## Searching crystals of space group P6/mmm for a target density

One candidate at a time, PBE calculations in the unnamed code give the density of 17 crystals of space group P6/mmm, with the aim of reaching 12.19 g/cm³ within 0.40 g/cm³. The following table lists the candidates and their mean atomic masses, which are already known.

\begin{tabular}{lr}
\hline
candidate & mean atomic mass (u) \\
\hline
Hf2TaN2 & 113 \\
ZrB6 & 22 \\
RbOs & 138 \\
AlCo2 & 48 \\
WC & 98 \\
TiCo2 & 55 \\
AlGa3Sb2 & 80 \\
HfBeP2 & 62 \\
Ta4O & 148 \\
Li3SeF & 24 \\
Si2Ge & 43 \\
CsMn2 & 81 \\
Al3Si2F & 26 \\
WTe & 156 \\
K2F & 32 \\
Pd2F & 77 \\
TlCo2 & 107 \\
\hline
\end{tabular}

Earlier results for crystals of space group P6/mmm show that those with a higher mean atomic mass mostly have a higher density. This guides the choice of the next candidate. The first result is that of Al3Si2F: 2.61 g/cm³. The result lies below the target. The next candidate therefore has a higher mean atomic mass: RbOs, at 138 u, which gives 6.99 g/cm³. This is too low, so a crystal with a higher mean atomic mass is next: WTe, whose mean atomic mass is 156 u. It gives 12.14 g/cm³. This crystal is the one that was looked for, and the search ends after three runs.